Finding the pressure that gives TiMo (R-3m) its target Fermi velocity

At which pressure does the Fermi velocity of TiMo (R-3m) hit 4.266 ×10⁵ m/s, within 0.008 ×10⁵ m/s? We find out by running PBE calculations in CP2K 2026.2. The settings available for runs are 0, 1.5, 3 and 6 GPa, and only those.

First up is 3 GPa, giving 4.194 ×10⁵ m/s.

That is too low, and one run does not show which way to move, so the second run goes at 1.5 GPa. It gives 4.154 ×10⁵ m/s.

From the last two runs, a linear estimate lands at about 5.7 GPa. The closest setting we can use is 6 GPa. Result: 4.270 ×10⁵ m/s.

Close enough to the target of 4.266 ×10⁵ m/s, so we are done after three runs.